The task is to find the biaxial strain in the (010) plane at which the volume per atom of BaCaPb4 (Pnma) reaches 33.99 Å³, within 0.09 Å³, using r2SCAN calculations in the unnamed code. Only the settings 0, +1.5, +3 and +4.5 % were available for the runs.

The search begins at +1.5 %, with a result of 34.57 Å³.

It is known that stretching a crystal usually gives it more volume. With the current value too high, this points to 0 %, and the result there is 33.94 Å³. This is within the tolerance, and the search ends after two runs.